### Finding the share of O replaced by P at which Li2O (Pnma) has a desired gap between filled and empty levels

Calculations with HSE06 in VASP were used to locate the share of O replaced by P at which the gap between filled and empty levels of Li2O (Pnma) came to -0.205 eV, within 0.300 eV. The calculations were carried out on structures relaxed with r2SCAN. Only the settings 0, 6.25, 12.5 and 25 % were available for the calculations.

The starting point was 0 %, with a result of 7.521 eV. With the first result too high at an end of the available range, all remaining candidates lay on a single side. 12.5 % was tried next and gave 0.717 eV. Continuing in the same direction beyond the last setting, a run at 25 % gave 0.000 eV. This met the target of -0.205 eV within the tolerance, completing the search after three runs.